I searched 12 films that contain silicon for a density of states near the Fermi level of 0.311 states/eV per atom within 0.020 states/eV per atom. The density of states near the Fermi level of each candidate was computed individually with PBEsol in VASP 6.6.1. Earlier calculations provide the following values of the mean nearest-neighbour distance for the candidates.

| candidate | crystal structure | film | mean nearest-neighbour distance (Å) |
|---|---|---|---|
| SiC(100) | Pmma | 7.5 Å | 1.759 |
| Ti3Ni2Si10(001) | – | 11 Å, Ni at the surface | 2.406 |
| BaIn2SiGe(100) | I4mm | 9.2 Å | 2.839 |
| Ti2SiGe3(100) | C2 | 4.3 Å | 2.550 |
| NbSi2(0001) | P6_422 | 17.5 Å | 2.566 |
| NiSi(110) | Pmmn | 6.6 Å | 2.311 |
| CoCuSi2(010) | Pmn2_1 | 10.3 Å | 2.289 |
| Si9C(100) | Imm2 | 5.5 Å | 2.123 |
| Si2Ge2SnC(100) | Imm2 | 5.6 Å | 2.098 |
| LiZrSiAs(100) | P4/nmm | 5.4 Å | 2.560 |
| NbAl2WSi2(100) | – | 8 Å, Al at the surface | 2.608 |
| BaSi(100) | – | 7 Å, Ba at the surface | 2.872 |

In earlier results for films that contain silicon, those with a larger mean nearest-neighbour distance mostly had a higher density of states near the Fermi level. I relied on this when choosing the next candidate. I began with CoCuSi2(010), which gave 0.437 states/eV per atom. To bring the value down, I chose Si2Ge2SnC(100), whose mean nearest-neighbour distance is smaller at 2.098 Å. Its result was 0.304 states/eV per atom. That places the crystal within the tolerance, and the search among the candidates ended there.